Calculations with LAMMPS 22 Jul 2025 at the rigid-ion Morse level are employed to determine the strain along [110] under uniaxial stress at which the volume per atom of BaZrO3 (cubic perovskite) equals 14.63 Å³ within 0.01 Å³. Only the settings -2.4, -1.6, -0.8 and 0 % are accessible to the calculations, which restricts the comparison to these points.

Starting at 0 %, one obtains 14.78 Å³.

The result so far was too high, and since stretching a crystal usually gives it more volume, the next run used -1.6 %, which gave 14.68 Å³.

A linear estimate based on the two latest runs gives roughly -2.40 %, and the calculation at the closest available setting, -2.4 %, returns 14.63 Å³.

As this result falls within the tolerance around the target of 14.63 Å³, the search stopped at this point.